## Candidates for a target band gap among crystals of space group Cm

The task is to find which of 11 crystals of space group Cm has a band gap of 0.36 eV, within 0.09 eV. Single-candidate runs with LDA in VASP 6.6.1 are used. Structures: relaxed with PBE prior to the calculations reported here.

Candidates and their known mean atomic mass:

\begin{tabular}{lr}
\hline
candidate & mean atomic mass (u) \\
\hline
HfSiN2O & 50.12 \\
Ta2RuCN2 & 83.83 \\
In2SiGeO7 & 40.21 \\
TiSiN2O & 23.99 \\
Al3GaB2As6 & 51.82 \\
Co5Pt3Si8 & 69.04 \\
Hf2Ti3B2C3 & 55.82 \\
Ga2InN3 & 49.38 \\
Ga2Co3Sn2 & 79.09 \\
ZnNiAgPd & 84.59 \\
Ga6AsP5 & 54.01 \\
\hline
\end{tabular}

Among crystals of space group Cm, a higher mean atomic mass mostly goes with a smaller band gap, according to earlier results. The choice of the next candidate follows this trend.

1. The first candidate is Co5Pt3Si8. Its band gap comes out as 0.00 eV.
2. Too low. Moving to a lower mean atomic mass, Hf2Ti3B2C3 (55.82 u) is calculated next and gives 0.00 eV.
3. The value is below the target. The next candidate, Ga2InN3, has a lower mean atomic mass (49.38 u) and gives 0.70 eV.
4. From the last two results, a linear estimate places the target at a mean atomic mass of about 52.51 u. The candidate nearest to this is Al3GaB2As6, with a mean atomic mass of 51.82 u. It gives 0.31 eV.

This meets the target within the tolerance, and the search among the crystals ends here.